For Co4Ag5Sn3 (P3m1), what share of Co replaced by Pd gives a formation energy of -0.25 eV/atom within 0.02 eV/atom? Calculations with PBEsol, done in VASP, will tell us. The calculations can only be run at the following settings: 0, 25, 50, 75 and 100 %.

At 25 %, the starting point, the calculation yields 0.09 eV/atom. The value is too high so far. Since one result says nothing about the direction, we try a second setting, 75 %, and obtain -0.12 eV/atom.

Since the last step helped but did not reach the target, we take 100 %, further along, and get -0.24 eV/atom. The value is within the tolerance, which completes the search after three runs.

All runs mentioned so far appear below, listed in the order they were made.

```
share replaced (%)  formation energy (eV/atom)
25                                        0.09
75                                       -0.12
100                                      -0.24
```